The maximum zone-centre phonon frequency without LO shift of crystals with the rock-salt structure and the search for a target value

Task: find which of 10 crystals with the rock-salt structure has a maximum zone-centre phonon frequency without LO shift of 165.5 cm⁻¹ within 10.0 cm⁻¹, calculating the maximum zone-centre phonon frequency without LO shift with PET-OMAD-S in UPET for one candidate at a time.

Earlier calculations give the volume per atom of each candidate:

| candidate | volume per atom (Å³) |
|---|---|
| NbN | 10.5 |
| YTe | 27.9 |
| BaS | 31.9 |
| AlN | 8.3 |
| VO | 8.8 |
| ScS | 17.0 |
| YS | 20.3 |
| AlAs | 18.0 |
| CaTe | 31.1 |
| LaS | 24.7 |

Earlier results for crystals with the rock-salt structure show that those with a larger volume per atom mostly have a lower maximum zone-centre phonon frequency without LO shift. This guides the choice.

AlAs comes first and yields 180.6 cm⁻¹. To come down, the search turns to a larger volume per atom: YS (volume per atom 20.3 Å³) yields 294.8 cm⁻¹. The result for YS moved away from the target, against the rule of thumb, so volume per atom is not all that counts. The search continues. To come down, the search turns to a larger volume per atom: CaTe (volume per atom 31.1 Å³) yields 160.8 cm⁻¹. This crystal is therefore the answer, found after three runs.